At what strain along [001] under uniaxial stress is the mean nearest-neighbour distance of Zr2Hf4NbN7 (C2/m) 2.2370 Å, to within 0.0006 Å? We find out with PBE calculations in Quantum ESPRESSO 7.5. Runs are possible only at -1.5, 0, +1.5 and +3 %.

The first try uses 0 % and yields 2.2354 Å.
The value so far is too low. Since stretching a crystal usually moves its atoms apart, the next run uses +3 %. It gives 2.2423 Å.
The runs at 0 % and +3 % enclose the target. Between them lies +1.5 %, which gives 2.2385 Å.
The target, 2.2370 Å, falls between two neighbouring settings, 0 % and +1.5 %. Neither result lies within the tolerance, so no setting fits. +1.5 % comes nearest with 2.2385 Å. By linear interpolation, the target corresponds to about +0.8 %.